Here the question was which of 12 crystals of three elements reaches a formation energy of -0.81 eV/atom, to within 0.07 eV/atom. The candidates were done one after another with PBE in VASP. Previous calculations provide the mean nearest-neighbour distance of all candidates, as follows:

```
candidate          mean nearest-neighbour distance (Å)
Ni3PtSi4 (Pmc2_1)                               2.3195
InAgAu3 (P3m1)                                  2.7844
CaCoO2 (P4/mmm)                                 2.0531
YAlN2 (R-3m)                                    2.2192
LiAg5F6 (P-3m1)                                 2.4003
TaCu3S4 (P-43m)                                 2.3409
WSiAs (P4/nmm)                                  2.5795
LiAgO (P6_3/mmc)                                2.1422
Cr2GeC (P6_3/mmc)                               2.1362
BiPO5 (Cc)                                      1.6165
LaGaO3 (P6_3/mmc)                               2.0385
GeSn2Pb3 (Cm)                                   2.8126
```

Earlier results for crystals of three elements show that those with a larger mean nearest-neighbour distance mostly have a higher formation energy. That gives a sensible way to choose which candidate to try.

1. The search begins with BiPO5. Its formation energy is -1.45 eV/atom.
2. Too low, so the next choice is a crystal whose mean nearest-neighbour distance is larger. That is LaGaO3, at 2.0385 Å, and it comes out at -2.61 eV/atom.
3. Against expectation, the result for LaGaO3 is further from the target. The mean nearest-neighbour distance is evidently not the whole story, so the search continues. Since the value falls short, the next candidate is InAgAu3, whose mean nearest-neighbour distance of 2.7844 Å is larger. The result is -0.07 eV/atom.
4. The last two results, joined by a straight line, reach the target at a mean nearest-neighbour distance near 2.5671 Å. WSiAs is the nearest remaining candidate, at 2.5795 Å, and comes out at -0.07 eV/atom.
5. This is more than the target, which points toward a smaller mean nearest-neighbour distance. Ni3PtSi4, with 2.3195 Å, gives -0.54 eV/atom.
6. A linear estimate from the last two runs gives a mean nearest-neighbour distance of roughly 2.1701 Å. The nearest crystal still available is LiAgO (2.1422 Å), with a result of -0.78 eV/atom.

That is close enough to -0.81 eV/atom, so the search stops with this crystal.